At which pressure does the elastic constant C11 of Ru (hcp) reach 625 GPa, within 3 GPa? To answer this, calculations with PET-OMAD-S in UPET are run at several settings. A run is possible at each of 0, 3, 6 and 9 GPa, and these are the only settings we can use.

A first calculation at 0 GPa returns 583 GPa. The first run already used a setting at one end of the available range, and its value came out too low. Only settings on one side of it are therefore left to try, so the search moves on to 6 GPa, which gives 623 GPa. Since this is within the tolerance, no further runs are needed, and the search ends after two runs.